Which biaxial strain in the (001) plane brings the band gap of MoO3 (P2_1/m) to 1.263 eV, within 0.010 eV? Calculations with LDA, done in SIESTA 5.4.2, settle this. Calculations can be done at -1.5, -1, -0.5 and 0 % and at no other setting.

First run at -0.5 %. Result: 1.188 eV. Too low. With one run, the way to go is unclear. The second run, at -1.5 %, gives 1.002 eV. The last two runs define a straight line. It meets the target near -0.10 %. The closest setting is 0 %, which gives 1.265 eV. This is within the tolerance. The search ends.